### Control of uniaxial stress in Bi3Se4 (R-3m) by strain along [0001] under uniaxial stress

At which strain along [0001] under uniaxial stress does the uniaxial stress of Bi3Se4 (R-3m) come to 0.396 GPa, within 0.040 GPa? Calculations with r2SCAN+D3(BJ), performed in VASP, are used to answer this. Only the following settings can be evaluated: -2, -1, +1 and +2 %.

The first run, at -1 %, gives -0.211 GPa.

The value so far is too low. Since more stretching needs more tensile stress, the next run uses +1 %, which gives 0.229 GPa.

Drawing a straight line through the two most recent results gives an estimate of about +1.8 %. At +2 %, the nearest setting available, the value is 0.411 GPa.

This satisfies the tolerance, and the search is concluded.